In this example we search among 16 crystals that contain silicon. The goal is a minimum direct gap of 4.6 eV, within 0.2 eV. We run PBE calculations in VASP 6.6.1, one candidate after another. The crystal structures were relaxed before these calculations. This was done with another method, PBEsol.

We already know the mean atomic mass of each candidate. They are shown in the table below.

| candidate | mean atomic mass (u) |
|---|---|
| Si4Sn (C2/m) | 46.21 |
| SiGeSn2O8 (P1) | 38.84 |
| Si2Ge (Imma) | 42.93 |
| ZrSiO4 (P-3m1) | 30.55 |
| Sc2SiGeO7 (Cm) | 27.51 |
| FeSi (P2_13) | 41.97 |
| Si7Sn3 (Imm2) | 55.27 |
| SiGe3 (C2/m) | 61.49 |
| SiCO4 (P-3m1) | 17.35 |
| ZrSiO4 (I4_1/a) | 30.55 |
| TiSiO4 (P-3m1) | 23.32 |
| SiC5N8 (I-4) | 14.30 |
| SiO2 (Pna2_1) | 20.03 |
| SiGe (C2/c) | 50.36 |
| Si2SnO6 (C222) | 30.10 |
| SiGeO4 (C2/m) | 27.45 |

For crystals that contain silicon, a higher mean atomic mass mostly goes with a smaller minimum direct gap. Earlier results show this. It helps us pick the next candidate.

1. The search starts at SiO2. There the minimum direct gap is 5.7 eV.
2. The value lies above the target. The next candidate should have a higher mean atomic mass. Sc2SiGeO7 has 27.51 u, and it gives 4.7 eV.

That is a match. The crystal meets the target of 4.6 eV, and the search ends after two runs.